So here's the problem: for Al3GaIn2N6 (Cm), what strain along [010] under uniaxial stress gives a density of 5.221 g/cm³, to within 0.004 g/cm³? We'll work it out with MACE-MPA-0 calculations in MACE 0.3.16. The set of possible runs is limited to -1.6, -0.8, 0, +0.8 and +1.6 %.

So first we try 0 %. That gives 5.180 g/cm³.

The value so far is too low. We know that stretching a crystal usually lowers its density, so the next setting should lie on the side that corrects this. That points to -1.6 %, which gives 5.223 g/cm³.

This is close enough to the target of 5.221 g/cm³, and we can stop.

If we interpolate between the runs, exactly 5.221 g/cm³ would come at about -1.526 %.